Calculations with PBEsol in VASP are used to find at which pressure the volume per atom of HfTiPb2O6 (Amm2) equals 12.695 Å³, within 0.030 Å³. Calculations are available only at 0, 1.5, 3 and 6 GPa.

The first run, at 0 GPa, gives 13.230 Å³.

The value found up to this point is too high. Pressure lowers the volume per atom, so the search moves to 3 GPa, where the result is 12.940 Å³.

By a linear estimate from the last two runs, the target lies at about 5.5 GPa. The closest setting that can be used is 6 GPa, and it gives 12.700 Å³.

Since the value is now within the tolerance, no further runs are needed. The search took three runs in all.